Among 12 films that contain cobalt, I searched for one with a density of states near the Fermi level of 1.03 states/eV per atom, to within 0.03 states/eV per atom, calculating candidates one by one with PBEsol in GPAW. Below is the mean nearest-neighbour distance of each candidate, taken from earlier calculations.

| candidate | crystal structure | film | mean nearest-neighbour distance (Å) |
|---|---|---|---|
| LaCo2As2(101) | I4/mmm | 7.5 Å | 2.40 |
| Fe2CoPd(001) | Cmcm | 8.1 Å | 2.43 |
| Nb3Co2Mo(110) | Fmm2 | 8.5 Å | 2.47 |
| AlCo(110) | CsCl type | 12.0 Å | 2.42 |
| TiAlCo2(110) | P4/mmm | 8.3 Å | 2.43 |
| CoAg(110) | P4/nmm | 3.9 Å | 2.45 |
| Co2AsI(11-20) | P-6m2 | 9.0 Å | 2.37 |
| Co3W(0001) | P6_3/mmc | 6.1 Å | 2.46 |
| CoCu3(110) | P4/mmm | 3.5 Å | 2.39 |
| GaCoAgSb(100) | Pmn2_1 | 4.7 Å | 2.46 |
| NbCo3(111) | Cu3Au type | 8.3 Å | 2.47 |
| Co2AsP(010) | Pmn2_1 | 10.4 Å | 2.24 |

For films that contain cobalt, earlier results suggest that the density of states near the Fermi level is mostly higher when the mean nearest-neighbour distance is larger. I pick the next candidate with this in mind.

The first candidate is LaCo2As2(101), and its density of states near the Fermi level comes out as 0.74 states/eV per atom.

The result is too low. Next is Co3W(0001), whose mean nearest-neighbour distance is larger at 2.46 Å, and it gives 1.02 states/eV per atom.

The result is close enough to 1.03 states/eV per atom, which makes this the crystal I was after.